## Selection of a crystal from crystals of space group P3m1 by its density of states near the Fermi level

Which of 11 crystals of space group P3m1 reaches a density of states near the Fermi level of 0.72 states/eV per atom? A deviation of up to 0.03 states/eV per atom is accepted. The candidates are calculated one after the other, using PBEsol in VASP. The following table gives the volume per atom of the candidates. These values come from earlier calculations.

| candidate | volume per atom (Å³) |
|---|---|
| Zr2HfCN2 | 11.97 |
| NbSnPbC | 20.92 |
| Co3Ni2Pd | 11.24 |
| ZrTiTaN3 | 10.53 |
| In2BAsP2 | 21.45 |
| Ga3InSb2As2 | 27.02 |
| Mn3Cu3Sb2P | 16.65 |
| LaTiO3 | 12.85 |
| Ga2InBi3 | 33.77 |
| VCrRu2N4 | 8.87 |
| NiPd2RuSi2 | 12.96 |

The choice of candidates relies on earlier results for crystals of space group P3m1. There, the density of states near the Fermi level mostly falls as the volume per atom rises. Those with a larger volume per atom mostly have a lower density of states near the Fermi level.

The first calculation is for Zr2HfCN2. The result is 0.28 states/eV per atom.

The last result is too low. A crystal with a smaller volume per atom is next. This is VCrRu2N4, with a volume per atom of 8.87 Å³. It gives 0.80 states/eV per atom.

The last two results define a straight line. It reaches the target near a volume per atom of 9.35 Å³. ZrTiTaN3 is the nearest candidate left, at 10.53 Å³. It gives 0.40 states/eV per atom.

Outcome: no crystal found. Range expected for the volume per atom: 8.87 Å³ to 10.53 Å³. This range follows from the results so far and the search rule. No untried candidate lies within it. Closest result: 0.80 states/eV per atom, obtained for VCrRu2N4. Runs made in total: three runs.